## Screening crystals that contain carbon for a target density

The aim is to find which of 14 crystals that contain carbon has a density of 15.3 g/cm³, to within 0.5 g/cm³. The density is calculated for one candidate at a time with PET-MAD-S 1.6 in UPET. Known values of mean atomic mass for the candidates are as follows.

```
candidate	mean atomic mass (u)
SiC5 (P3m1)	14.7
Ta2W3CN4 (I4/mmm)	98.1
TaWC2 (R-3m)	97.2
Ti4VCN4 (Immm)	31.0
Ta3Nb2C5 (Immm)	78.9
Nb2WCN2 (C2)	68.3
ZrSi4C5 (P3m1)	26.4
Hf3Ti3CN5 (P2/m)	63.4
HfNbW4C6 (P3m1)	89.9
Ti3Al2Mo3C4 (P-3m1)	44.5
Hf6Al2CN (C2/m)	115.1
Ta4NbMoC6 (Cm)	82.1
HfSi5C6 (P3m1)	32.6
Zr4Hf3C2N5 (I4mm)	71.0
```

Earlier results for crystals that contain carbon show that those with a higher mean atomic mass mostly have a higher density, which guides the choice of candidate.

Nb2WCN2 is tried first and gives 10.5 g/cm³. Too low, so Ta2W3CN4 is chosen next for its higher mean atomic mass of 98.1 u. Its result is 15.2 g/cm³. With this result the crystal sought has been found, and the search ends.